Screening films that contain tin by ionisation energy

The task: among 10 films that contain tin, find one with an ionisation energy of 5.7 eV, within 0.1 eV. Each candidate takes a PBE calculation in GPAW 26.7.0, run one after another. The structures used here come from an earlier relaxation with r2SCAN, a different method.

Earlier calculations give the band gap of each candidate:

```
candidate         crystal structure    film  band gap (eV)
SiGeSnN4(010)                P2_1/m   6.3 Å           0.70
KSn2AsBr2(11-20)              P-6m2   6.3 Å           0.22
SnPb2Te2Se(100)                Imm2   8.9 Å           0.54
SnPbO3(110)                    Cmcm  12.4 Å           1.70
Sn3N4(0001)                  P6_3/m   3.4 Å           1.40
SnO2(100)                      Pbcn   9.5 Å           1.14
Zn2SnO4(010)                   Pbam  14.6 Å           1.34
SnSeS(110)                     Imma  10.6 Å           0.62
GeSnTe2(010)                     Cm  12.9 Å           0.66
SnSiO4(010)                    Cmmm   9.7 Å           1.35
```

Earlier results for films that contain tin show that those with a larger band gap mostly have a higher ionisation energy. We use this to guide the choice.

Candidate one is SnPb2Te2Se(100), and its ionisation energy is 4.4 eV.

Too low. We pick a crystal with a larger band gap, SnO2(100) (1.14 eV), and get 7.7 eV.

A linear estimate from the last two results points to a band gap near 0.78 eV. The closest remaining candidate is SiGeSnN4(010), at 0.70 eV, which gives 5.7 eV.

This is the crystal we were looking for.